The question considered here is which of 10 crystals of space group C2/m reaches a refractive index of 2.85 to within 0.03. Calculations in VASP 6.6.1 with PBEsol address it, candidate by candidate. Previous calculations have established the band gap of each candidate. The table below presents these values.

| candidate | band gap (eV) |
|---|---|
| YScAl2N4 | 0.654 |
| V2Zn2O7 | 1.892 |
| ScAlCu2O4 | 2.014 |
| Zn2AlGa2InO8 | 2.184 |
| Li6H5F | 3.696 |
| Sc2C3N6 | 1.695 |
| Ca2MgC3N6 | 3.574 |
| Al2GaAg3O6 | 1.272 |
| Zn2GeSnO6 | 1.498 |
| Zn3Si2GeN6 | 1.537 |

Earlier results for crystals of space group C2/m show that those with a larger band gap mostly have a lower refractive index. This tendency guides the choice of candidates here.

The search begins with Al2GaAg3O6, for which the calculation gives 2.46. This value is too low, so a crystal with a smaller band gap is considered next: YScAl2N4, whose band gap is 0.654 eV. It gives 2.86. As this value is within the tolerance of the target, the search is concluded, and this crystal is the one sought.